# Tuning the pressure of Ag (diamond) by volume per atom

The aim is to find the volume per atom at which the pressure of Ag (diamond) reaches −1.2 GPa, within 0.2 GPa. This is determined with RPBE calculations in the unnamed code. Runs are available at 28.524, 29.821, 31.118, 32.414, 33.711 and 35.007 Å³ and at no intermediate or further settings.

The first run, at 29.821 Å³, gives 2.3 GPa.

It is known that a smaller volume means a higher pressure. With the current value too high, this points to 32.414 Å³ as the next setting. The run gave 0.0 GPa.

A linear estimate from the last two results gives about 33.8 Å³. The closest setting that can be used is 33.711 Å³, and it gives −0.7 GPa.

The straight line through the two most recent results crosses the target at about 34.6 Å³. At 35.007 Å³, the nearest setting available, the result is −1.3 GPa.

This meets the target: at 35.007 Å³, the value is −1.3 GPa.